Among 11 crystals that contain iridium, the aim is one with a density of 11.37 g/cm³, give or take 0.30 g/cm³. The density is calculated with PBE in VASP 6.6.1 for one candidate after another.

Each candidate comes with a known mean atomic mass, shown in the following table.

| candidate | mean atomic mass (u) |
|---|---|
| Co2Ir (C2/m) | 103 |
| TaIrO4 (P2_1/c) | 73 |
| YIr2Si2 (I4/mmm) | 106 |
| FePdIr6 (P4/mmm) | 164 |
| Co4IrSi10 (I4/mmm) | 47 |
| Ba2MgIrO6 (Fm-3m) | 59 |
| Al8Cu2PtIr (P422) | 61 |
| Co3Ir (P6_3/mmc) | 92 |
| Co3Ir (Cu3Au type) | 92 |
| IrRuSi4 (P4/mmm) | 68 |
| IrRu3 (Cu3Au type) | 124 |

Earlier results for crystals that contain iridium show that those with a higher mean atomic mass mostly have a higher density as well, which helps guide the choice.

To begin, Co4IrSi10 is calculated. Its density is 5.88 g/cm³. Since the value is below the target, Co3Ir (P6_3/mmc) follows, its mean atomic mass of 92 u being higher. It returns 13.01 g/cm³. A straight line through the last two results puts the target at a mean atomic mass of about 82 u. Of the candidates left, TaIrO4 comes nearest (73 u), and it gives 11.50 g/cm³. This crystal fits, and the search ends here.